The question addressed was at what share of Cd replaced by Zn the lattice parameter c of BeCdTeSe (P3m1) would be 6.580 Å, with a tolerance of 0.020 Å. It was answered by a series of MACE-MPA-0 calculations in MACE. Only the settings 0, 33.3, 66.7 and 100 % were accessible to the calculations.

A first calculation was carried out at 66.7 % and gave 6.675 Å. The result exceeded the target. With only one run, the direction of change was not yet known, so a further run was made at 0 %, which gave 6.923 Å.

Drawing a straight line through the two most recent results gave an estimate of about 92 %. At 100 %, the nearest setting available, the value was 6.570 Å. This met the target of 6.580 Å within the tolerance, and no further runs were made.